This section determines, by PBE calculations in the unnamed code, the share of Y replaced by Sc that brings the lattice parameter a of YCu (CsCl type) to 3.375 Å within 0.010 Å. Only the settings 0, 25, 50, 75 and 100 % can be computed.

Starting at 100 %, the result is 3.259 Å. With 50 %, the next run gives 3.376 Å. This setting was chosen because the first run, made at the outermost available setting, gave a value below the target, which leaves settings on one side only. The result lies within the tolerance, so the search ends here.